The question here is what share of Ta replaced by V brings the mean nearest-neighbour distance of Ta2O5 (C2/c) to 1.907 Å, to within 0.008 Å. Calculations with PET-OMat-S+D3(BJ) in UPET 0.3.1 answer it. For this check, the available settings are 0, 25, 50, 75 and 100 %, so the answer has to come from one of those.

First run at 50 %: 1.827 Å. The value is below the target, but one run says nothing about the slope. A second run at 75 % gives 1.777 Å.

A linear estimate gives about 10 %. The closest available setting is 0 %, with 1.908 Å. That is within the tolerance, so the search stops here.

All runs described above are collected in the table below, in run order.

```
share replaced (%)  mean nearest-neighbour distance (Å)
50                                                1.827
75                                                1.777
0                                                 1.908
```